Searching among sheets that contain molybdenum for a prescribed energy above the bulk

The task is to find one of 14 sheets that contain molybdenum whose energy above the bulk is 0.48 J/m², within 0.01 J/m². The energy above the bulk is obtained from calculations with PET-OMat-S+D3(BJ) in UPET, made for a single candidate at a time.

Earlier calculations provide the mean nearest-neighbour distance for every candidate, as collected below.

| candidate | form | mean nearest-neighbour distance (Å) |
|---|---|---|
| CrMoSO5 | single layer | 1.717 |
| WMoSeS3 | single layer | 2.423 |
| Mo2SeS3 | 3 layers | 2.419 |
| Mo3TeSe4S | single layer | 2.507 |
| MoTeSe | 5 layers | 2.595 |
| WMo2S6 | single layer | 2.403 |
| Mo2TeSe3 | 2 layers | 2.559 |
| MoS2 | single layer | 2.400 |
| WMoTe4 | 3 layers | 2.719 |
| WMo2Se6 | 2 layers | 2.530 |
| WMoSe2S2 | 3 layers | 2.442 |
| WMoSe3S | single layer | 2.470 |
| WMoTe2S2 | 2 layers | 2.505 |
| MoTe4Br | 2 layers | 2.753 |

In earlier results for sheets that contain molybdenum, the mean nearest-neighbour distance and the energy above the bulk have mostly risen together, so that a larger mean nearest-neighbour distance points to a higher energy above the bulk. This serves as a guide for the search.

1. The search starts with Mo2SeS3, and the result is 0.53 J/m².
2. To bring the result down, a crystal with a smaller mean nearest-neighbour distance is chosen, namely MoS2 at 2.400 Å, and it yields 0.48 J/m².

With this value inside the tolerance, the crystal in question has been found.